The aim is to identify the biaxial strain in the (11-20) plane for which In3Ni2 (P-3m1) exhibits a volume per atom of 17.28 Å³ within 0.04 Å³. The calculations employ r2SCAN+rVV10 as implemented in the unnamed code. Calculations could be carried out only at -1, 0, +1 and +2 %.

The first run, at 0 %, gives 17.37 Å³. The current value is too high. As stretching a crystal usually gives it more volume, the appropriate next setting is -1 %, for which the calculation returned 17.17 Å³. No available setting meets the target of 17.28 Å³ within the tolerance. The adjacent settings -1 % and 0 % bracket it, and the nearer result is that of 0 %, namely 17.37 Å³. A straight line between the two results would reach the target near -0.5 %.